Using r2SCAN in VASP, we look for the pressure that brings the mean nearest-neighbour distance of Li2TaNbO6 (Fm-3m) to 2.119 Å, within 0.002 Å. Keep in mind, though, that runs are possible at 0, 2.5, 5, 7.5 and 10 GPa and nowhere in between.

Our opening run at 0 GPa yields 2.128 Å.

The value so far is too high, and since pressure usually brings the atoms closer together, the next setting to try is 5 GPa, which gives 2.112 Å.

From the last two runs, a straight line suggests about 2.8 GPa. So 2.5 GPa is next, being the nearest we have, and it comes out at 2.120 Å.

This lands close enough to 2.119 Å, so we are done after three runs.